The question here is at which strain along [111] under uniaxial stress the Fermi velocity of TiN (rock salt) reaches 7.453 ×10⁵ m/s, within 0.002 ×10⁵ m/s. We answer it with r2SCAN calculations in VASP 6.6.1. These calculations start from structures that had already been relaxed with PBEsol. The available settings are -0.8, 0, +0.8 and +1.6 %, and no others can be run.

Our first run is at -0.8 %, with a result of 7.458 ×10⁵ m/s. With the first run at one end of the range and its value too high, the remaining choices all lie on one side. Running +0.8 % gives 7.400 ×10⁵ m/s. We now know the target is somewhere between -0.8 % and +0.8 %. A run at 0 % gives 7.452 ×10⁵ m/s. That lands within the tolerance, so we are done after three runs.

All runs mentioned so far are listed below in the order they were carried out.

| strain (%) | mean Fermi velocity (×10⁵ m/s) |
|---|---|
| -0.8 | 7.458 |
| 0.8 | 7.400 |
| 0 | 7.452 |